Effect of share of Cu replaced by Ag on the lattice parameter c of ScHfCu2 (P4/mmm), with a target value in view

The aim is to find the share of Cu replaced by Ag at which ScHfCu2 (P4/mmm) has a lattice parameter c of 7.0683 Å, to within 0.0300 Å. I use PBEsol in the unnamed plane-wave code. Available settings: 0, 25, 75 and 100 %. Calculations at other settings are not possible.

The first run, at 75 %, gives 6.9948 Å. The value is below the target. To find the direction, I run a second point at 25 %, which gives 6.6000 Å. The value moved away from the target, so I go the other way, to 100 %. It gives 7.0779 Å. This meets the target within the tolerance, which ends the search after three runs. Between the runs, an interpolation puts the exact value of 7.0683 Å at about 97.1 %.

All runs from this brief appear below in the order in which they were made.

| share replaced (%) | c (Å) |
|---|---|
| 75 | 6.9948 |
| 25 | 6.6000 |
| 100 | 7.0779 |